Calculations with PBE in VASP are used to find at which biaxial strain in the (0001) plane the volume per atom of LaCl3 (P6_3/m) comes to 26.77 Å³, within 0.04 Å³. Only the settings -2.4, -1.6, -0.8 and 0 % can be used.

At 0 %, the first run gives 27.29 Å³. The last result is too high, and stretching a crystal usually gives it more volume. The next setting is -0.8 %. It yields 27.04 Å³. A linear estimate from the last two runs puts the target near -1.66 %. We run at -1.6 %, the closest setting, and get 26.79 Å³. That is close enough to 26.77 Å³. No further runs are needed.